Which of 10 crystals of space group Imm2 has a longitudinal speed of sound of 6.99 km/s, within 0.20 km/s? We calculate the longitudinal speed of sound for one candidate at a time. Each run uses PBEsol in Quantum ESPRESSO 7.5. Earlier calculations give the volume per atom of every candidate. These values are listed below.

| candidate | volume per atom (Å³) |
|---|---|
| B3P2N | 9.5 |
| Al3SbAs2 | 24.8 |
| AlGa2As2P | 21.9 |
| Ga2BP3 | 16.9 |
| In3AsP2 | 26.2 |
| Al3AsP2 | 21.2 |
| AlB2P3 | 14.1 |
| In2Te3 | 34.8 |
| NaNO2 | 13.2 |
| Ga2InSb3 | 30.4 |

For crystals of space group Imm2, earlier results link two properties. A larger volume per atom mostly comes with a lower longitudinal speed of sound. We pick candidates with this in mind.

The first calculation is for Al3SbAs2. It gives 5.34 km/s. Too low. We move to a smaller volume per atom and choose Al3AsP2 (21.2 Å³). The result is 7.03 km/s. This crystal meets the tolerance. The search ends after two runs.